# Candidate search by formation energy across crystals of three elements

To find which of 11 crystals of three elements reaches a formation energy of −0.8022 eV/atom (within 0.1000 eV/atom), candidates were run one by one with PBE in CP2K. For each candidate, the mean nearest-neighbour distance is already known from earlier calculations:

| candidate | structure | mean nearest-neighbour distance (Å) |
|---|---|---|
| MgIn2O4 | spinel | 2.119 |
| NaLiH2 | P4/mmm | 2.252 |
| BaSiO3 | Amm2 | 1.878 |
| CaMgF4 | Pmmn | 2.199 |
| Re2SbS2 | P2_1/m | 2.427 |
| TaBiS2 | R-3m | 2.716 |
| TaAlN2 | P-6 | 2.059 |
| Ti3CN2 | C2/c | 2.124 |
| HfTaSi | Pnma | 2.650 |
| Si5Ge6Sn | Pm | 2.441 |
| KTlI2 | P-3m1 | 3.588 |

Earlier results for crystals of three elements show that those with a larger mean nearest-neighbour distance mostly have a higher formation energy. This guides the choice of candidates.

Starting with CaMgF4 gives a formation energy of −3.5895 eV/atom.

Next, TaBiS2, picked for its larger mean nearest-neighbour distance of 2.716 Å because the last value was too low. It returns −0.0034 eV/atom.

Linear estimate from the last two results: a mean nearest-neighbour distance of about 2.601 Å. The closest candidate left is HfTaSi, at 2.650 Å, which yields −0.7524 eV/atom.

Target of −0.8022 eV/atom met. This crystal is the one the search was after.